## Effect of share of In replaced by Ga on the formation energy of InS (Pnnm)

Goal: find the share of In replaced by Ga at which InS (Pnnm) has a formation energy of −0.5339 eV/atom, within 0.0030 eV/atom. We use PBEsol calculations in VASP. Values are available at 0, 25, 50, 75 and 100 %. Other settings have no entries.

The first run, at 100 %, gives −0.5962 eV/atom. The first result, from an end setting, was too low. Settings on one side are all that is left. We try 75 % next. The result is −0.5707 eV/atom. A linear estimate places the target at about 39 %. So the next run is at 50 %, which gives −0.5557 eV/atom. The last two runs give a linear estimate of about 14 %. The next run is at 25 %, the nearest available setting. It gives −0.5396 eV/atom. Still short of the target. We continue in the same direction to 0 %, which gives −0.5332 eV/atom. The target is met within the tolerance. The search ends after five runs. Interpolating between the runs gives about 2.7 % for exactly −0.5339 eV/atom.